We want to find, among 12 crystals of space group P4/mmm, a crystal with a longitudinal speed of sound of 7.06 km/s, allowing 0.20 km/s either way. The longitudinal speed of sound is calculated one candidate after another with PBEsol in SIESTA 5.4.2. Earlier calculations give the volume per atom of each candidate, as listed in the table below.

```
candidate  volume per atom (Å³)
MgSnSe2                   24.20
SrFeO2                    12.93
Ba2ZrTaO6                 14.07
ScH2F                     14.95
MgSnS2                    21.23
ZrTiN2                    10.77
MgSnTe2                   29.10
Ba2ZrHfO6                 14.55
CuGePF                    14.52
ZrTaCN                    11.42
Zr2CN                     12.34
HfTiN2                    10.54
```

Earlier results for crystals of space group P4/mmm show that volume per atom and longitudinal speed of sound mostly move in opposite directions, so that a larger volume per atom tends to go with a smaller value of longitudinal speed of sound. We use this to guide the choice among the candidates.

First we calculate MgSnTe2 and obtain a longitudinal speed of sound of 3.98 km/s. This is too low, so we turn to a crystal with a smaller volume per atom: ScH2F, whose volume per atom is 14.95 Å³. It gives 7.20 km/s. With this result the search ends, since the crystal matches the target of 7.06 km/s.